**Which of the crystals of space group I-42d has the wanted band gap**

Among 13 crystals of space group I-42d, we look for a band gap of 8.0 eV within 0.2 eV. Candidates are run one after another, with GAM in VASP 6.6.1.

Earlier calculations provide the following values of volume per atom for the candidates.

| candidate | volume per atom (Å³) |
|---|---|
| NaPN2 | 10.983 |
| AgPN2 | 11.495 |
| MgPbP2 | 26.870 |
| SiSn3 | 25.516 |
| BeSiN2 | 8.551 |
| Ga2SiS | 22.873 |
| GeO2 | 16.695 |
| ZnGeP2 | 20.503 |
| MgSiP2 | 20.668 |
| CO2 | 7.710 |
| MgSiN2 | 10.684 |
| CuPN2 | 10.044 |
| SnO2 | 23.369 |

Earlier results for crystals of space group I-42d show that a larger volume per atom mostly goes with a smaller band gap. This guides the choice. The first candidate is ZnGeP2. Its band gap comes out as 1.6 eV. Since the result is too low, the next candidate has a smaller volume per atom: CO2, at 7.710 Å³, giving 8.0 eV. This crystal fits, and the search is done after two runs.